I look among 9 crystals of space group P4/mmm for one with a longitudinal speed of sound of 6.3 km/s within 0.2 km/s, calculating each candidate in turn with PBEsol in SIESTA 5.4.2. Earlier calculations provide the volume per atom for each candidate, as follows.

```json
[
  {"candidate": "CrWO6", "volume per atom (Å³)": 12.7},
  {"candidate": "Nb2SiN", "volume per atom (Å³)": 13.7},
  {"candidate": "CuAg", "volume per atom (Å³)": 14.1},
  {"candidate": "LiAgO", "volume per atom (Å³)": 11.9},
  {"candidate": "Ca6SiGeO2", "volume per atom (Å³)": 20.4},
  {"candidate": "Sc5InN6", "volume per atom (Å³)": 11.5},
  {"candidate": "Sn2TeS", "volume per atom (Å³)": 28.2},
  {"candidate": "MgZnSe2", "volume per atom (Å³)": 19.8},
  {"candidate": "Sc3InN4", "volume per atom (Å³)": 11.6}
]
```

I chose candidates with this in mind: among crystals of space group P4/mmm, earlier results show that the longitudinal speed of sound is mostly lower where the volume per atom is larger. I start with LiAgO, whose longitudinal speed of sound comes out at 4.7 km/s. Since the value is below the target, I choose Sc5InN6, whose volume per atom is smaller at 11.5 Å³. Its result is 8.9 km/s. Since the value is above the target, I choose Sc3InN4, whose volume per atom is larger at 11.6 Å³. Its result is 8.4 km/s. I am ending the search without a match. From the results so far and the rule that guided the search, the crystal I want should have a volume per atom between 11.6 Å³ and 11.9 Å³, but none of the untried candidates falls in that range. The closest result was that of LiAgO, at 4.7 km/s.